# Setting the biaxial strain in the (0001) plane for a target strain normal to the plane in GaInP2 (P3m1)

The task is to find the biaxial strain in the (0001) plane at which GaInP2 (P3m1) has a strain normal to the plane of 1.59 %, within 0.10 %. Calculations with HSE06, run in VASP, provide the answer. The available runs cover -3, -1.5, +1.5 and +3 % and nothing in between.

We start at +1.5 % and obtain -0.94 %.
So far the result is too low, and a crystal that is stretched in a plane usually gets thinner across it. That points the search toward -1.5 %, where the value becomes 0.66 %.
A linear estimate based on the last two runs lands at about -3.2 %, so the next run uses -3 %, the nearest available setting. It gives 1.58 %.
This lies close enough to the target to end the search.